Among 15 crystals that contain bromine, the one with a maximum zone-centre phonon frequency without LO shift of 1422.34 cm⁻¹, within 50.00 cm⁻¹, was sought by calculating one candidate after another with MACE-MPA-0 in MACE. The following table gives the known mean atomic mass of each candidate.

```
candidate            structure  mean atomic mass (u)
KAgIBr                     R3m                  88.4
NaCdHBr2                  Pmmm                  59.2
K3IBr2                   P-3m1                  67.3
Cs4CaPb3Br12             Im-3m                 107.6
Cs2Pb2Br3Cl3             P-4m2                 102.6
CuAgIBr                    R3m                  94.6
Zn2AsBr                   R-3m                  71.4
Bi4SbBrO4                 C2/m                 110.2
CsBaBr3                   Pnma                 102.0
Sc2BiBrO4               P4/mmm                  55.3
CsPbBr3       cubic perovskite                 116.0
Cs2Rb2Br2O              I4/mmm                  87.5
Li3Ag2BrCl4                R3m                  45.8
NaMgHBr2                  Pmmm                  41.6
SbBrO2                  P4/mmm                  58.4
```

Among crystals that contain bromine, a higher mean atomic mass has mostly gone along with a lower maximum zone-centre phonon frequency without LO shift in earlier results, which served as a guide in this search. The first candidate is Cs2Pb2Br3Cl3, whose maximum zone-centre phonon frequency without LO shift comes out as 226.62 cm⁻¹. The value is too low, which points to a crystal with a lower mean atomic mass, and NaMgHBr2, whose mean atomic mass is 41.6 u, yields 1451.69 cm⁻¹. This is the crystal that was sought, and the search ends here.